Our aim is a mean nearest-neighbour distance of 2.5180 Å for SiGeSn (Cm), within 0.0010 Å, by choosing the biaxial strain in the (100) plane. We find the right setting through PBE calculations done with CP2K 2026.2. Only the following settings can be computed: -0.8, 0, +0.8 and +1.6 %.

A first run at 0 % gives a value of 2.5017 Å.

We know that stretching a crystal usually moves its atoms apart. With the current value too low, this points to +1.6 % as the next setting, and the run there gives 2.5184 Å. The result is within the tolerance of the target value, so no further runs are needed. In total the search took two runs.